### Controlling the mean nearest-neighbour distance of Cd2TeSe (P3m1) with the strain along [1-100] under uniaxial stress

We want to find the strain along [1-100] under uniaxial stress at which the mean nearest-neighbour distance of Cd2TeSe (P3m1) reaches 2.691 Å, within 0.001 Å. To answer this, we run AM05 calculations in VASP. For this question, results are available only for -3, -2, -1 and 0 %.

The first run, at 0 %, gives 2.695 Å. The result is too high. Physics helps with the next choice here: stretching a crystal usually moves its atoms apart. Following this, we move to −2 %, which gives 2.687 Å. By a linear estimate through the last two runs, the target lies near −1.0 %. The run at −1 %, the nearest available setting, gives 2.691 Å. The result is within the tolerance of the target value, so no further runs are needed. In total the search took three runs.